The aim is to identify, among 15 sodium-doped crystals, a crystal whose change in volume per atom is 1.3 % within 0.1 %. Calculations with PBEsol in VASP are performed on one candidate at a time.

Previous calculations have established the distance to the site's neighbours of each candidate, and these values are summarized in the table.

| candidate | crystal structure | defect | mean distance to neighbours (Å) |
|---|---|---|---|
| Mg2OsH6 | Fm-3m | Na-doped, cell of 72 atoms | 2.376 |
| CaScPt4 | F-43m | Na-doped, cell of 24 atoms | 3.105 |
| LiAlO2 | P4_12_12 | Na-doped, cell of 32 atoms | 2.197 |
| Ba2TiMnO6 | Fm-3m | Na-doped, cell of 40 atoms | 2.754 |
| SrAl4 | I4/mmm | Na-doped, cell of 25 atoms | 3.459 |
| Sr2TiTaO6 | P4/mmm | Na-doped, cell of 40 atoms | 2.843 |
| HfMoN2 | P-6m2 | Na-doped, cell of 36 atoms | 2.307 |
| Pb6Te5Se | P-3m1 | Na-doped, cell of 36 atoms | 3.157 |
| CaCu5 | P6/mmm | Na-doped, cell of 36 atoms | 3.086 |
| Ta | bcc | Na-doped, cell of 32 atoms | 2.887 |
| CaMgF4 | P4/mmm | Na-doped, cell of 24 atoms | 2.354 |
| CaTiSiO5 | C2/c | Na-doped, cell of 32 atoms | 2.528 |
| KZnF3 | cubic perovskite | Na-doped, cell of 40 atoms | 2.831 |
| MgHgTe2 | R3m | Na-doped, cell of 28 atoms | 2.950 |
| ZnCu | R-3m | Na-doped, +1.5% biaxial strain in the (111) plane, cell of 32 atoms | 2.652 |

In sodium-doped crystals, a larger distance to the site's neighbours has usually been associated with a smaller change in volume per atom. This observation, limited to sodium-doped crystals, guides the order in which candidates are examined.

The first candidate is Na-doped MgHgTe2, and its change in volume per atom comes out at 0.8 %. Because this value is below the target, the next calculation concerns Na-doped Ba2TiMnO6, whose distance to the site's neighbours is smaller, at 2.754 Å. It returns −0.8 %. The calculation for Na-doped Ba2TiMnO6 departs from the target rather than approaching it. This indicates that other factors besides the distance to the site's neighbours play a part. The search goes on. As the result is too low, Na-doped LiAlO2 is chosen next, its distance to the site's neighbours of 2.197 Å being smaller. It produces 2.8 %. Joining the last two results by a straight line indicates a distance to the site's neighbours of roughly 2.429 Å for the target. The nearest remaining candidate is Na-doped Mg2OsH6 (2.376 Å), which gives 1.3 %. Accordingly, this is the crystal sought, and no further candidates need to be examined.